## Searching films that contain silicon for a given ionisation energy

The search covers 8 films that contain silicon and seeks an ionisation energy of 4.6 eV, within 0.1 eV. Each step is one AM05 calculation in SIESTA. The geometries come from a prior relaxation with r2SCAN. Known band gaps of the candidates, from earlier calculations:

| candidate | crystal structure | film | band gap (eV) |
|---|---|---|---|
| SiO2(001) | C2/c | 10.3 Å | 1.9 |
| SiGeO4(001) | P2_1/c | 9.4 Å | 2.6 |
| ZnSiAsP(010) | Cc | 11.6 Å | 0.8 |
| SiGe2(101) | I4_1/amd | 7.7 Å, H-capped | 1.4 |
| Si3Sn(100) | C2/m | 9.9 Å, H-capped | 1.0 |
| Ti2Pt2SiGe(11-20) | R3m | 10.4 Å | 0.2 |
| Si2Ge3Sn(010) | Imm2 | 12.1 Å, H-capped | 0.7 |
| Y2Si2O7(010) | P2_1/c | 5.4 Å | 3.9 |

Guide: among films that contain silicon, earlier results link a larger band gap with a higher ionisation energy in most cases.

1. First candidate: Y2Si2O7(010), with 5.9 eV.
2. Since the value is too high, the next candidate has a smaller band gap: SiGeO4(001), with 2.6 eV. Result: 6.9 eV.
3. SiGeO4(001) moved the result away from the target, against the rule of thumb. So band gap is not all that counts. The search continues. To lower the result, the next crystal has a smaller band gap: Si2Ge3Sn(010), 0.7 eV, giving 4.0 eV.
4. By a straight line through the last two points, the target lies near a band gap of 1.1 eV. Si3Sn(100), with 1.0 eV, comes closest and gives 4.6 eV.

This matches the target of 4.6 eV, so this crystal is the one sought. The search ends after four runs.